How the pressure must be set to reach the wanted band gap in B2PN (P-6m2)

Task: determine the pressure for which the band gap of B2PN (P-6m2) equals 0.470 eV to within 0.004 eV, using rev-vdW-DF2 calculations in VASP. Restrict the search to 0, 1.5, 3, 4.5 and 6 GPa, since these are the only settings at which runs can be carried out.

Run 1 at 0 GPa: 0.492 eV.
The first run, at the outermost setting, gave a value that is too high. With that, the search can only move in one direction. Next comes 3 GPa, with a result of 0.447 eV.
Linearly, the target would lie at about 1.5 GPa. The closest setting available is 1.5 GPa. It gives 0.469 eV.
Result: 1.5 GPa gives 0.469 eV, which meets the target. Three runs were needed in all.